A crystal with the wanted band gap among crystals that contain phosphorus

Which of 10 crystals that contain phosphorus has a band gap of 6.57 eV, within 0.09 eV? We calculate the band gap for one candidate at a time, with rSCAN in GPAW. Before these calculations, all structures had been relaxed with PBE. The mean atomic mass is available for all candidates:

```
candidate   structure  mean atomic mass (u)
BaNaGa3P4       P-43m                  54.8
Al4GaAs2P3       Imm2                  42.0
LiBeP          P4/nmm                  15.6
In2PN            P3m1                  68.7
Li3PO4         Pmn2_1                  14.5
Al5InP6            Cm                  36.3
InBP2             R3m                  46.9
Al2SbP          F-43m                  51.7
Co2ReMoP2      Pmn2_1                  77.0
Ga2SbP           R-3m                  73.0
```

For crystals that contain phosphorus, earlier results link a higher mean atomic mass mostly to a smaller band gap. The next candidate is chosen accordingly.

The first calculation, for Ga2SbP, gives 0.00 eV. The result is below the target, so the next candidate has a lower mean atomic mass. Li3PO4, at 14.5 u, gives 6.53 eV. This crystal fits the target within tolerance, so the search stops here.